Problem: at which pressure does the density of YS (rock salt) reach 5.17 g/cm³, to within 0.01 g/cm³? We answer this with WC calculations in Quantum ESPRESSO. Keep in mind that calculations are available only at 0, 1.5, 3, 4.5 and 6 GPa, so the answer has to be one of these settings.

A first run at 0 GPa gives 4.91 g/cm³. So far the result is too low. Recall that pressure raises the density. Following that, we try 3 GPa next and obtain 5.04 g/cm³. Drawing a straight line through the last two results, we expect the target at about 6.0 GPa. The nearest setting we can use is 6 GPa, and it gives 5.17 g/cm³. This is within the tolerance, so the search stops here.